Using GPAW 26.7.0 at the HSE06@PBE level, we looked for a crystal among 11 crystals that contain sodium whose minimum direct gap is 4.014 eV, within 0.200 eV, one calculation at a time. The geometries used here come from an earlier relaxation with PBEsol.

Each candidate's mean atomic mass, already known, is given below.

```
candidate	structure	mean atomic mass (u)
NaAg2IBr2	P3m1	87.6
NaZnHCl2	Pmmm	32.1
NaSbTe2	P3m1	100.0
NaICl2O2	Cmcm	42.1
NaLaTa2O7	P4/mmm	57.8
Na2Te	antifluorite	57.9
NaLiB2F8	Amm2	17.0
NaCl	P6_3/mmc	29.2
NaI	rock salt	74.9
NaSnAs	P6_3mc	72.2
NaC	I4_1/acd	17.5
```

The choice is guided by earlier results for crystals that contain sodium: in these, a higher mean atomic mass usually comes with a smaller minimum direct gap.

Starting with NaSbTe2, we obtain 0.678 eV. Below the target, hence a lower mean atomic mass: NaSnAs, with 72.2 u, gives 1.057 eV. Too low. A lower mean atomic mass should help, so NaICl2O2 (42.1 u) comes next, giving 4.109 eV. This meets the target of 4.014 eV, so it is the crystal in question.